In2AsN (P3m1): search over biaxial strain in the (0001) plane for a target strain normal to the plane

I want to find the biaxial strain in the (0001) plane at which the strain normal to the plane of In2AsN (P3m1) reaches -0.664 %, within 0.070 %, using PBE calculations in VASP. The settings open to me are -1, -0.5, +0.5 and +1 %, and nothing else.

At -0.5 % the result is 0.317 %. The current value is too high, and a crystal that is stretched in a plane usually gets thinner across it. That points me to +0.5 %, which came out at -0.341 %.

By a straight line through the last two results, the target lies at about +0.99 %. I ran the nearest setting, +1 %, and got -0.658 %. This is within tolerance, so the search ends after three runs.